Strain along [110] under uniaxial stress as a means of setting the density of FeNi3 (Cu3Au type)

We determine the strain along [110] under uniaxial stress at which the density of FeNi3 (Cu3Au type) reaches 9.05 g/cm³ to within 0.01 g/cm³, using r2SCAN+rVV10 calculations performed with the unnamed code. Runs could be performed exclusively at -3, -2, -1 and 0 %, and no intermediate settings were considered.

An initial calculation at 0 % yields 8.97 g/cm³. The current value is too low. As stretching a crystal usually lowers its density, the appropriate next setting is -1 %, for which the calculation returned 9.01 g/cm³. From a linear estimate through the last two points, the target is expected near -2.0 %. We therefore run at -2 %, the closest available setting, and obtain 9.05 g/cm³. The result agrees with the target of 9.05 g/cm³ within the tolerance, which concludes the search.